Question: at which pressure does the mean nearest-neighbour distance of Ti2SiPbO8 (P3m1) reach 1.729 Å, within 0.001 Å? Calculations with PET-OMAD-S in UPET answer it. Only the settings 0, 1, 2, 3 and 4 GPa are available for runs.

At 0 GPa the first run gives 1.741 Å. 2 GPa is chosen next, because the value is too high and pressure usually brings the atoms closer together. It gives 1.729 Å. This lies within the tolerance of the target, so no further run is needed. Total: two runs.